Using PBE in VASP, the strain along [100] under uniaxial stress is varied until the mean nearest-neighbour distance of TiFe2O5 (Cmcm) lies within 0.001 Å of 1.934 Å. Only the settings -3, -1.5, 0, +1.5 and +3 % were available for the runs.

The search begins at -3 %, with a result of 1.916 Å. It is known that stretching a crystal usually moves its atoms apart. With the current value too low, this points to 0 %, and the result there is 1.928 Å.

Drawing a straight line through the last two results puts the target at about +1.5 %. Of the available settings, +1.5 % is nearest, and it gives 1.934 Å. With this value inside the tolerance, the search stops after three runs.

Below, the runs are collected in the order in which they were performed.

```
strain (%)  mean nearest-neighbour distance (Å)
-3                                        1.916
0                                         1.928
1.5                                       1.934
```